## Which of the crystals of space group P3m1 has the wanted Fermi velocity?

We look for a crystal among 13 crystals of space group P3m1 whose Fermi velocity is 3.25 ×10⁵ m/s, within 0.30 ×10⁵ m/s. The Fermi velocity is calculated with r2SCAN, using VASP, for one candidate after the other. Earlier calculations give the volume per atom for every candidate, as shown in the following table.

```
candidate  volume per atom (Å³)
CuAg                       14.6
CdGeCO                     15.4
InAgSn                     23.5
GaInSbN                    21.7
TiTaN2                     12.6
TiVC                       11.8
CuPdSnBi                   20.8
Cu2AsCl                    17.1
InAuSn                     24.1
CoCuAuSn                   17.0
HfTaC                      14.9
CoNiCuIr                   12.2
InCuSn                     21.2
```

Among crystals of space group P3m1, earlier results suggest that the Fermi velocity is mostly higher when the volume per atom is larger. The search makes use of this trend.

For Cu2AsCl, the first candidate, the calculated Fermi velocity is 4.64 ×10⁵ m/s. Since the result is above the target, we look for a smaller volume per atom. CdGeCO, at 15.4 Å³, gives 3.13 ×10⁵ m/s. With a result this close to 3.25 ×10⁵ m/s, this crystal is the answer, found after two runs.